**Targeting a prescribed density of Li6AsP (P-6m2) via the biaxial strain in the (10-10) plane**

Calculations with PBE (ABINIT 10.8.3) are used to find the biaxial strain in the (10-10) plane that brings the density of Li6AsP (P-6m2) to 1.939 g/cm³, within 0.007 g/cm³. Calculations are available only at the following settings: 0, +1.5, +3 and +4.5 %.

An initial run at 0 % gives 1.990 g/cm³.

The current value is too high. Since stretching a crystal usually lowers its density, the next run uses +1.5 % and gives 1.939 g/cm³.

The target of 1.939 g/cm³ is thus reached within tolerance after two runs.